Selection of a crystal with a given mean nearest-neighbour distance from crystals that contain lithium

The question is which of 9 crystals that contain lithium has a mean nearest-neighbour distance equal to 1.9022 Å to within 0.0400 Å. Candidates are calculated one after another with PBEsol, using VASP.

Candidates and their known mean atomic mass:

| candidate | structure | mean atomic mass (u) |
|---|---|---|
| RbLiS | P6_3/mmc | 41.5 |
| LiYO2 | I4_1/amd | 32.0 |
| LiLuCu2 | Heusler | 77.3 |
| Li3Sb | P4/mmm | 35.6 |
| LiMgAgC2O6 | R3 | 23.6 |
| LiVO2 | P4/mmm | 22.5 |
| LiZnPO4 | Pnma | 23.9 |
| Li2NbO2 | P-3m1 | 27.8 |
| LiScTe4 | P2_1/c | 93.7 |

Selection rule, valid for crystals that contain lithium: a higher mean atomic mass mostly indicates a larger mean nearest-neighbour distance, according to earlier results.

1. Candidate 1: LiZnPO4. Calculated mean nearest-neighbour distance: 1.6964 Å.
2. To raise the result, LiYO2 is chosen, whose mean atomic mass is higher (32.0 u). Its value is 2.2226 Å.
3. Assuming a linear relation between the last two points gives 27.1 u. The remaining candidate closest to this in mean atomic mass is Li2NbO2 (27.8 u). Its value is 1.9082 Å.

The result agrees with the target of 1.9022 Å within the tolerance. This crystal is therefore the one sought, found after three runs.